Calculations with r2SCAN+rVV10 in the unnamed plane-wave code were used to establish at which share of Zn replaced by Cd the band gap of Mg4Zn3O7 (C2/m) comes to 2.25 eV, with a tolerance of 0.07 eV. Calculations are available only at 0, 33.3, 66.7 and 100 %.

The first setting tested was 0 %, giving 2.97 eV. A value that was too high was obtained with the first run, which used an extreme setting. Settings on one side only are left to be tried. 33.3 % was run next and yielded 2.29 eV. With this result inside the tolerance, the search was concluded after two runs.